The aim is to find which of 8 crystals that contain mercury has a band gap of 6.161 eV, within 0.040 eV. The band gap is calculated with G0W0@PBE in VASP 6.6.1, one candidate at a time. The calculations use structures relaxed with PBE. For all candidates, the mean atomic mass is known beforehand:

```
candidate     structure  mean atomic mass (u)
Cd2HgS3            P3m1                    87
ZnCdHgS3           P3m1                    79
Ga2HgS4           P-42m                    67
Cs2CaHgF6         Fm-3m                    62
CaHgGeSe3           P-6                    92
MgHgS2             P3m1                    72
HgHF       half-Heusler                    74
Zn2CdHgS4          P3m1                    72
```

For crystals that contain mercury, earlier results show that a higher mean atomic mass mostly goes with a smaller band gap, and the choice of candidates follows this.

1. The band gap of HgHF, the first candidate, comes out as 1.201 eV.
2. The result is too low. Next is Ga2HgS4, whose mean atomic mass is lower (67 u), giving 1.951 eV.
3. The value is below the target. A candidate with a lower mean atomic mass, Cs2CaHgF6 at 62 u, gives 6.168 eV.

The result is within tolerance, and the search ends with this crystal after three runs.